Finding the right pressure for a chosen density in ZnSn2O3 (P4/nmm)

At which pressure does the density of ZnSn2O3 (P4/nmm) reach 5.91 g/cm³, to within 0.01 g/cm³? Calculations with PBE+D3(BJ) in VASP can answer that. The search is confined to 0, 0.5, 1 and 2 GPa, as these are the only settings at which runs can be made.

Starting at 0 GPa, the calculation gives 5.68 g/cm³. The result so far is too low, and physics points the way: pressure raises the density. Moving accordingly to 1 GPa gives 5.81 g/cm³.

A linear estimate puts the target at about 1.77 GPa. With 2 GPa as the closest available setting, the calculation returns 5.92 g/cm³. This lands close enough to the target of 5.91 g/cm³, and the search stops there.